Goal: among 9 crystals that contain aluminium, one with an effective electron mass of 0.112 mₑ, within 0.020 mₑ. I run revPBE+D3(BJ) in CP2K 2026.2 on the candidates one after the other. All geometries come from an earlier relaxation with PBE.

I collected the band gap of the candidates from earlier calculations:

```
candidate,structure,band gap (eV)
AlGaIn2Cd2O8,C2/m,1.3
Al3As2PO12,C2,4.2
AlAsO4,P3_121,4.0
Al2GaIn2P5,R3m,1.0
AlGaIn3P5,Cm,1.0
Al5As2P3,R3m,1.5
Al3AsP2O12,C2,4.5
AlInCdO4,Imma,1.5
AlPO4,P3_121,5.8
```

Earlier results for crystals that contain aluminium show that those with a larger band gap mostly have a larger effective electron mass. I use this to choose the next candidate.

1. Candidate 1 is AlPO4. Result: 0.540 mₑ.
2. The result is above the target, so I picked AlAsO4, with a smaller band gap of 4.0 eV. Result: 0.585 mₑ.
3. The result for AlAsO4 moved away from the target, against the rule of thumb, so the band gap is not all that counts. To bring the value down I chose AlGaIn2Cd2O8, whose band gap of 1.3 eV is smaller. Its result is 0.191 mₑ.
4. That is too high, so next is a crystal with a smaller band gap: Al2GaIn2P5, at 1.0 eV. It gives 0.124 mₑ.

That matches 0.112 mₑ within tolerance, so I have my crystal.